My aim was a crystal with a transverse speed of sound of 2.011 km/s, within 0.100 km/s, chosen from 15 crystals of space group C222. I calculated each candidate's transverse speed of sound in turn with PET-MAD-S 1.6 in UPET 0.3.1. Before choosing, it helps to look at the volume per atom of the candidates, which earlier calculations have already supplied. The table below gathers them.

<table>
<tr><th>candidate</th><th>volume per atom (Å³)</th></tr>
<tr><td>Ti2NbVSi8</td><td>13.656</td></tr>
<tr><td>In8CuAg3</td><td>21.751</td></tr>
<tr><td>W2MoSi6</td><td>13.270</td></tr>
<tr><td>V2H</td><td>9.729</td></tr>
<tr><td>HfTi2VSi8</td><td>14.043</td></tr>
<tr><td>TaNb2Ge6</td><td>16.069</td></tr>
<tr><td>Ti2TaVSi8</td><td>13.591</td></tr>
<tr><td>ZnGa8Pt</td><td>18.494</td></tr>
<tr><td>Zr3HfO8</td><td>14.300</td></tr>
<tr><td>HfTi2VSi4Ge4</td><td>14.970</td></tr>
<tr><td>Ti2VWSi8</td><td>13.298</td></tr>
<tr><td>Al3AsP2</td><td>21.291</td></tr>
<tr><td>In8CuAu</td><td>23.765</td></tr>
<tr><td>Sr2AuPd3Ge4</td><td>20.172</td></tr>
<tr><td>In3AsP2</td><td>26.597</td></tr>
</table>

Earlier results offer a useful hint for crystals of space group C222. Those with a larger volume per atom mostly have a lower transverse speed of sound, so I chose with that in mind. First up is In8CuAg3, with a transverse speed of sound of 1.300 km/s. The result is below the target, so I picked Sr2AuPd3Ge4, whose volume per atom is smaller at 20.172 Å³. It gives 1.950 km/s. With this, the search is over: this crystal is the one I was after.